Finding the biaxial strain in the (010) plane that gives Zr3NbMo2N6 (Cm) the strain normal to the plane we want

We now use UPET and PET-MAD-S 1.6 to find out at what biaxial strain in the (010) plane the strain normal to the plane of Zr3NbMo2N6 (Cm) comes to 0.44 %, allowing a tolerance of 0.08 %. Each calculation has to use one of the settings listed here: -1, -0.5, +0.5 and +1 %.

Starting at +0.5 %, we obtain -0.34 %. At the moment the value is too low. It helps to recall that a crystal that is stretched in a plane usually gets thinner across it. Following this, we choose -1 %, and the result is 0.81 %. Using a linear estimate based on the last two runs, the target should lie at about -0.52 %. We try -0.5 %, the nearest available setting, which gives 0.41 %. This is near enough to 0.44 %, so we stop after three runs.

To sum up, the following table gathers the runs described so far, listed in the order in which they were done.

| strain (%) | normal strain (%) |
|---|---|
| 0.5 | -0.34 |
| -1 | 0.81 |
| -0.5 | 0.41 |